# Finding the share of Ge replaced by Si at which Pt3Ge2 (Cmcm) reaches a set density

Aim: find the share of Ge replaced by Si at which the density of Pt3Ge2 (Cmcm) reaches 15.033 g/cm³, within 0.040 g/cm³. Calculations with PBEsol in GPAW answer this. Calculations can be done at 0, 25, 50, 75 and 100 % and at no other setting.

Start at 100 %. The run gives 14.312 g/cm³. The first run used a setting at one end of the range. Its value was too low. Only settings on one side remain. The next run uses 75 %. It gives 14.501 g/cm³.

The last two runs define a straight line. It meets the target near 5 %. The closest setting is 0 %, which gives 15.180 g/cm³. From the last two runs, a straight line puts the target at about 16 %. At 25 %, the closest setting, the run gives 15.014 g/cm³. The run at 25 % gives 15.014 g/cm³. This meets the target of 15.033 g/cm³. Total: four runs.

The runs are collected in the table below. The order is that of execution.

| share replaced (%) | density (g/cm³) |
|---|---|
| 100 | 14.312 |
| 75 | 14.501 |
| 0 | 15.180 |
| 25 | 15.014 |